The question is which of 12 films with (100) faces that contain tin reaches a surface energy of 0.58 J/m², within 0.04 J/m². Each candidate is calculated in turn, with r2SCAN in VASP.

The mean nearest-neighbour distance of every candidate is known from earlier calculations:

```
candidate        crystal structure    film  mean nearest-neighbour distance (Å)
Cu3Sn(100)                    Pmmn   8.5 Å                                 2.60
CuAgAu2Sn2(100)               Immm   6.0 Å                                 2.70
NiAg2Sn(100)                P4/nmm   4.2 Å                                 2.63
SnPb2Te2Se(100)               Imm2   6.7 Å                                 3.01
Ag2PdSn(100)                  Pmmn   9.4 Å                                 2.78
GeSn(100)                     C2/m   5.4 Å                                 2.66
SnPbTeSe(100)               P4/nmm   4.4 Å                                 2.89
Mg2Cu2SnSb(100)             Pmn2_1   6.5 Å                                 2.61
CuAg2Sn(100)                  Pmmn   4.6 Å                                 2.78
Sr2HfSnO6(100)                I4/m  11.4 Å                                 2.12
Si2GeSnC2(100)               I-4m2   5.2 Å                                 2.01
BaAu2Sn2(100)               P4/nmm   4.8 Å                                 2.84
```

The choice uses a trend seen before in films with (100) faces that contain tin. Crystals of this kind with a larger mean nearest-neighbour distance mostly have a lower surface energy.

The search starts with SnPbTeSe(100). Result: 0.18 J/m². Below the target. Next candidate: Cu3Sn(100), with a smaller mean nearest-neighbour distance of 2.60 Å. Result: 0.98 J/m². Above the target. Next candidate: BaAu2Sn2(100), with a larger mean nearest-neighbour distance of 2.84 Å. Result: 0.60 J/m². It meets the target of 0.58 J/m² within the tolerance. The search stops after three runs.